The aim is to find, among 11 crystals that contain antimony, one with an effective electron mass of 0.09 mₑ, within 0.01 mₑ. Candidates are calculated one after the other with WC in SIESTA. Each candidate has a minimum direct gap from earlier calculations. These are listed below.

```
candidate	structure	minimum direct gap (eV)
Al6SbAs5	Cm	1.0
Al2Ga3Sb3P2	Cm	0.4
Al2SbAs	R3m	0.5
NaAg2SbS4	I-42m	0.6
KSbF6	P4_2/mcm	4.5
Al4In2Sb3As3	Cm	0.3
K4ZnSb2	C222_1	1.0
B5Sb4As	R3m	0.9
TaFeSb	half-Heusler	1.5
Al7Sb2As2P3	R3m	0.7
Al5Sb4As	R3m	0.4
```

The choice of the next candidate follows a trend from earlier results for crystals that contain antimony: where the minimum direct gap is larger, the effective electron mass is mostly larger as well.

First, Al6SbAs5 is calculated. Result: 0.14 mₑ.

The result exceeds the target. Next comes Al7Sb2As2P3, whose minimum direct gap is smaller at 0.7 eV. Result: 0.34 mₑ.

Al7Sb2As2P3 moved the value away from the target. The minimum direct gap is therefore not the only factor, and the search continues. Since the value is above the target, the search moves to a smaller minimum direct gap. Al4In2Sb3As3, at 0.3 eV, yields 0.05 mₑ.

The result falls short of the target. Next comes Al2SbAs, whose minimum direct gap is larger at 0.5 eV. Result: 0.10 mₑ.

With this result inside the tolerance, the crystal is identified and the search is complete after four runs.